Search over pressure for MgNi3C (Pm-3m). Goal: Drude plasma energy = 3.519 eV within 0.008 eV. Runs: PBEsol, the unnamed code. Runs are available only at 0, 3, 6 and 12 GPa.

First run at 0 GPa gives 3.365 eV.
Result of the first run is below the target. That run already sat at the limit of the range, so the search can only move one way. 6 GPa gives 3.437 eV.
From a linear fit to the last two runs, target near 12.8 GPa. Closest setting 12 GPa gives 3.523 eV.
That meets the tolerance. No further runs needed.